**Looking for the right bulk modulus among crystals that contain germanium**

Which of 10 crystals that contain germanium has a bulk modulus of 26.4 GPa, within 0.5 GPa? To find out, we calculate the bulk modulus with PBE+D3(BJ) in the unnamed code, one candidate at a time. Previous calculations provide a starting point: the formation energy of each candidate, shown here.

```json
[
  {"candidate": "GeSn3S8 (I-42m)", "formation energy (eV/atom)": -0.421},
  {"candidate": "Ge3SnS8 (I-42m)", "formation energy (eV/atom)": -0.408},
  {"candidate": "TiGePTe2 (R3m)", "formation energy (eV/atom)": -0.364},
  {"candidate": "GeSeS (P2/m)", "formation energy (eV/atom)": -0.248},
  {"candidate": "Ge3As4 (P-43m)", "formation energy (eV/atom)": 0.025},
  {"candidate": "Ge3SeS5 (P3m1)", "formation energy (eV/atom)": -0.317},
  {"candidate": "GeSnS4 (I4_1/a)", "formation energy (eV/atom)": -0.422},
  {"candidate": "GeSnSe2S2 (P3m1)", "formation energy (eV/atom)": -0.317},
  {"candidate": "SiGeP2 (Cm)", "formation energy (eV/atom)": -0.074},
  {"candidate": "LaY3Ge2I4 (Pm)", "formation energy (eV/atom)": -1.453}
]
```

Previous results give us a rule of thumb for crystals that contain germanium. When their formation energy is higher, their bulk modulus is mostly higher too, and this guides the choice.

First up is SiGeP2, and its bulk modulus is 39.5 GPa. The result is above the target, so we turn to a crystal with a lower formation energy, namely GeSnS4 (-0.422 eV/atom), which gives 29.4 GPa. The value lies above the target. A crystal with a lower formation energy should help, so LaY3Ge2I4 (-1.453 eV/atom) is next, giving 26.2 GPa. With this result, the search is over: this is the crystal we wanted, found after three runs.